Here is the question. Which of these 11 crystals of four elements has a minimum direct gap of 1.12 eV, within 0.04 eV? We calculate the minimum direct gap one candidate at a time, with PBE+D3 in VASP 6.6.1. The table below lists the formation energy for each candidate. These values come from earlier calculations.

| candidate | structure | formation energy (eV/atom) |
|---|---|---|
| Al4Te2SeS | P3m1 | -0.531 |
| Ga4Te2SeS | P3m1 | -0.460 |
| Be3CdSeS3 | R3m | -0.814 |
| Al4TeSeS2 | P3m1 | -0.679 |
| Mg3Cd3Se5S | P3m1 | -0.961 |
| Al3Ga2InN6 | P31m | -0.882 |
| SrPbAsBr | Pmm2 | -0.881 |
| Ga4TeSe2S | P3m1 | -0.534 |
| Al4TeSe2S | P3m1 | -0.637 |
| Cd3Sn3Se5S | P3m1 | -0.411 |
| AlIn2SbP2 | Imm2 | -0.224 |

We can lean on earlier results for crystals of four elements. In those, the minimum direct gap is mostly smaller where the formation energy is higher. So we pick candidates with that in mind.

The first candidate is Cd3Sn3Se5S. Its minimum direct gap comes out at 1.01 eV. That is too low. So we want a crystal whose formation energy is lower. We take Ga4Te2SeS, with a formation energy of -0.460 eV/atom. It gives 0.28 eV. The result for Ga4Te2SeS moved away from the target. That goes against the rule of thumb. So the formation energy is not all that matters. We fell short. So we pick Be3CdSeS3, which has a lower formation energy of -0.814 eV/atom. The result is 0.94 eV. The last two results define a straight line. That line reaches the target near a formation energy of -0.911 eV/atom. So we take Al3Ga2InN6, at -0.882 eV/atom, and get 2.10 eV. A linear estimate from the last two points says the formation energy should be about -0.825 eV/atom. The closest remaining candidate is SrPbAsBr, with -0.881 eV/atom. Its result is 1.10 eV. That result falls inside the tolerance. The search ends here with this crystal, after five runs.